### Tuning the longitudinal speed of sound of InAg3 (Cu3Au type) by pressure

The question is at which pressure the longitudinal speed of sound of InAg3 (Cu3Au type) reaches 3.753 km/s, within 0.060 km/s. It is answered by calculations with PET-OMAD-S in UPET 0.3.1. At settings other than 0, 2.5, 5 and 7.5 GPa, no runs could be done.

A first run is made at 0 GPa. It gives 3.448 km/s. The value from the first run is too low, and that run used the extreme setting. Accordingly, the search continues on the one remaining side with 5 GPa, which gives 3.875 km/s.

A straight line through the last two runs reaches the target at about 3.6 GPa. The nearest available setting is 2.5 GPa, which gives 3.567 km/s. The target of 3.753 km/s falls between the results for 2.5 GPa and 5 GPa, two adjacent settings, and outside the tolerance of both. The result for 5 GPa, 3.875 km/s, is the closer. Connecting the two results by a straight line gives about 4.0 GPa as the point where the target is reached.

The following table records each run in the sequence in which it was made.

\begin{tabular}{lr}
\hline
pressure (GPa) & longitudinal speed of sound (km/s) \\
\hline
0 & 3.448 \\
5 & 3.875 \\
2.5 & 3.567 \\
\hline
\end{tabular}